### Lattice parameter a of GaAs (zinc blende) as a function of share of Ga replaced by B

A target lattice parameter a of 5.31 Å, with a tolerance of 0.09 Å, is set for GaAs (zinc blende). The required share of Ga replaced by B is located by calculations with PET-OMat-S in UPET 0.3.1. Runs are restricted to 0, 25, 75 and 100 %.

The search is started at 25 %, where 5.52 Å is obtained. A second run at 100 % is needed, because the first value is too high and one run gives no direction. It yields 4.82 Å. Since the target falls between the values at 25 % and 100 %, the next run is made at 75 %, between them. It gives 5.07 Å. No setting gives a result within the tolerance. The target of 5.31 Å lies between the results for the neighbouring settings 25 % and 75 %, but neither is close enough. The closest is 25 %, with 5.52 Å. A straight line between the two results reaches 5.31 Å at about 48 %.